The aim is to find the biaxial strain in the (001) plane at which the minimum direct gap of Cd2SeS (P-4m2) comes to 2.11 eV, within 0.01 eV, using mBJ calculations in VASP. Relaxation of the structures had been done with PBE in advance. Calculations can be carried out only at the following settings: -3.6, -2.4, -1.2 and 0 %.

A first run at 0 % yields 2.14 eV. With the first run at the end of the available range and its result too high, all remaining candidates lie on one side. -2.4 % is tried next and gives 2.08 eV. Drawing a straight line through the last two results points to about -1.2 %. At -1.2 %, the nearest setting available, the result is 2.10 eV. Here the result falls within the tolerance, which concludes the search.